Finding the biaxial strain in the (10-10) plane that gives a target mean nearest-neighbour distance for AlN (wurtzite)

The aim is the biaxial strain in the (10-10) plane at which AlN (wurtzite) has a mean nearest-neighbour distance of 1.892 Å (tolerance 0.001 Å). Runs were done with PBE in VASP. The setting can only take the values -1, -0.5, 0, +0.5 and +1 %.

At 0 % the result is 1.902 Å.

The value so far is too high. Since stretching a crystal usually moves its atoms apart, the next setting to try is -1 %, which gives 1.892 Å. This meets the target within the tolerance. Total: two runs.